# Step by step: reaching a chosen band gap in Pt2SnS6 (P-3m1) by changing the biaxial strain in the (0001) plane

At which biaxial strain in the (0001) plane does the band gap of Pt2SnS6 (P-3m1) reach 0.92 eV, within 0.01 eV? We answer this with calculations using HSE06 in VASP 6.6.1. Before these calculations, the crystal structures had been relaxed with a different method, PBE+D3(BJ). Runs are available at -2, -1, 0, +1 and +2 % and at no other settings.

Our starting point is +2 %, which gives 0.74 eV. The value from the first run, made at the end of the range, is too low. The remaining settings all lie on one side, so +1 % comes next. It yields 0.81 eV. From a linear estimate through the last two runs we get about -0.6 %, so we run at the nearest available setting, -1 %. It gives 0.95 eV. With the target between the runs at -1 % and +1 %, the natural next step is 0 %. There we obtain 0.88 eV. This search does not succeed. The neighbouring settings -1 % and 0 % give results on either side of the target of 0.92 eV, but both are outside the tolerance. The closer result belongs to -1 %, at 0.95 eV. Joining the two results with a straight line, we would expect the target at about -0.6 %.